# Adjusting pressure to reach a target transverse speed of sound in Rb2S (antifluorite)

This search looks for the pressure that brings the transverse speed of sound of Rb2S (antifluorite) to 1.24 km/s within 0.03 km/s. All runs use PBEsol in Quantum ESPRESSO 7.5. At present, the calculations can be carried out at 0, 2, 4, 6 and 8 GPa only.

At 0 GPa, the first result is 1.64 km/s. Starting from an end setting gave a result that is too high. The search therefore proceeds in the one direction left open, to 4 GPa, where the result is 1.46 km/s. From the last two runs, a straight line puts the target at about 8.9 GPa. Closest to that is 8 GPa, with a result of 1.15 km/s. The linear estimate through the last two points is about 6.8 GPa. At 6 GPa, the nearest setting available, the result is 1.32 km/s. At this point the search stops with no setting inside the tolerance. For the neighbours 6 GPa and 8 GPa the results enclose 1.24 km/s, and the nearer one is 6 GPa, with 1.32 km/s. Drawing a straight line between the two results gives about 6.9 GPa for the target.